We search 12 crystals that contain tellurium for a band gap of 2.9 eV, within 0.1 eV, calculating one candidate at a time with HSE06 in VASP 6.6.1. The calculations use crystal structures that had already been relaxed with another method, PBEsol. For each candidate, the mean atomic mass is known in advance, as the following table shows.

```
candidate	structure	mean atomic mass (u)
Ge3Te2S	Cm	84
Hg3Te2Se	P3m1	156
RbHfAgTe3	P2_1/m	126
CdPb2Te2S	P-3m1	136
Ta2TeSe2	Pm	129
BeTe4S	I-4	92
NaAsTeSe	P3m1	76
CdHgSn2Te4	Cm	133
Li4Al2Ga2Te5Se3	P1	69
CdPbTe2	P3m1	144
Mg5TeSe4	Imm2	57
Li2AlGaTeSe3	P1	59
```

Among crystals that contain tellurium, a higher mean atomic mass has mostly gone together with a smaller band gap in earlier results. This trend, which we apply only within crystals that contain tellurium, guides our choice.

The first candidate is Ta2TeSe2, whose band gap comes out at 0.0 eV.

The result is too low, so we pick Mg5TeSe4, which has a lower mean atomic mass of 57 u. Its calculation gives 2.9 eV.

The search is thus finished after two runs, since this crystal is the one we set out to find.